Calculations with r2SCAN in VASP 6.6.1 are run on one candidate at a time to find which of 12 crystals of space group Pm that contain arsenic has a density of 5.15 g/cm³, within 0.05 g/cm³.

The candidates are listed below with their mean atomic mass, which is already known.

\begin{tabular}{lr}
\hline
candidate & mean atomic mass (u) \\
\hline
B12Bi2SbAs3P6 & 45.0 \\
Al4In6As2P7N & 58.9 \\
AlGa7Sb4As4 & 81.4 \\
Al5InAs6 & 58.3 \\
Al3Ga2In5Sb6As4 & 91.2 \\
Na2AsPH8O10 & 14.5 \\
Al2Ga2SbAs3 & 67.5 \\
AlGaInSb2As & 88.3 \\
Al2GaIn2Sb3As2 & 86.8 \\
Al2In2SbAs2P & 73.3 \\
Ga4SbAs2P & 72.7 \\
Bi2SbAs5Te6 & 120.0 \\
\hline
\end{tabular}

The choice is guided by earlier results for crystals of space group Pm that contain arsenic: where the mean atomic mass is higher, the density is mostly higher too. The first candidate is AlGaInSb2As, with a density of 5.08 g/cm³. The result falls short, so a higher mean atomic mass is tried: Al3Ga2In5Sb6As4, at 91.2 u, gives 5.15 g/cm³. Close enough to 5.15 g/cm³, so this crystal is the one looked for.